The mean nearest-neighbour distance of MnPdBiSb (P3m1) as a function of biaxial strain in the (0001) plane

I sought the biaxial strain in the (0001) plane at which the mean nearest-neighbour distance of MnPdBiSb (P3m1) comes to 2.7449 Å with a tolerance of 0.0002 Å, running PET-OMat-S calculations in UPET 0.3.1 at several settings. Calculations are available only at the following settings: -1.5, -0.75, 0, +0.75 and +1.5 %.

The first run, at 0 %, gives 2.7478 Å.

The result exceeds the target. To learn which way to proceed, I ran a second calculation at −0.75 %, with the result 2.7509 Å.

A straight line through the last two runs reaches the target at about +0.70 %. The nearest available setting is +0.75 %, and there I obtain 2.7455 Å.

That step was in the right direction but too short. The next run, further on at +1.5 %, gives 2.7449 Å.

The result falls within the tolerance, and four runs were enough to reach it.

Every run mentioned above is listed in the next table, in the sequence in which I carried them out.

| strain (%) | mean nearest-neighbour distance (Å) |
|---|---|
| 0 | 2.7478 |
| −0.75 | 2.7509 |
| 0.75 | 2.7455 |
| 1.5 | 2.7449 |